**Which strain along [0001] under uniaxial stress brings Mg2ZnO3 (P-3m1) to the wanted maximum zone-centre phonon frequency without LO shift**

Here is how I looked for the strain along [0001] under uniaxial stress that brings the maximum zone-centre phonon frequency without LO shift of Mg2ZnO3 (P-3m1) to 588.9 cm⁻¹, within 0.6 cm⁻¹. All runs used PBE in VASP. For the setting itself, the options are limited to 0, +1, +2 and +3 %.

First I tried 0 % and got 599.9 cm⁻¹. After the first result came back too high at an end of the range, the search could only go one way. +1 % was next in line and returned 596.5 cm⁻¹. A straight line through the last two runs reaches the target at about +3.2 %. The nearest setting available is +3 %, which gave 588.7 cm⁻¹. This lands close enough to the target of 588.9 cm⁻¹, and the search ended after three runs.